**Crystals that contain nitrogen: identification of a crystal with a specified elastic constant C33**

A crystal with an elastic constant C33 of 329.9 GPa (tolerance 9.0 GPa) is sought among 10 crystals that contain nitrogen. Each candidate is calculated in turn, using SevenNet-l3i5 in SevenNet.

The volume per atom of each candidate, taken from earlier calculations, is listed below.

| candidate | volume per atom (Å³) |
|---|---|
| NbAlN2 (P-6) | 10.96 |
| YScInN3 (I4mm) | 13.24 |
| Ge3N4 (P6_3/m) | 12.69 |
| Ti3GaN2 (P6_3/mmc) | 11.90 |
| Si3Ge3N8 (R3) | 10.65 |
| TiMoN2 (P4/mmm) | 9.92 |
| Ti2TaMoCN3 (P3m1) | 10.50 |
| Hf4TiN5 (R-3m) | 11.32 |
| HfNbN2 (P-6m2) | 11.40 |
| TiWCN (R3m) | 10.17 |

Previous results show that, for crystals that contain nitrogen, the volumes per atom and elastic constants C33 mostly move in opposite directions: a larger volume per atom goes with a lower elastic constant C33. The choice was made accordingly.

For Ti3GaN2, taken first, the elastic constant C33 is found to be 382.7 GPa. Too high. Next is Ge3N4, whose volume per atom is larger (12.69 Å³). Result: 359.2 GPa. Since the result is too high, YScInN3 follows, its volume per atom being larger at 13.24 Å³. It gives 236.8 GPa. Result after three runs: the interval from 12.69 Å³ to 13.24 Å³ is indicated for the volume per atom, but no candidate left untried lies inside it. The nearest value was 359.2 GPa, found for Ge3N4. The search is recorded as ending without a match.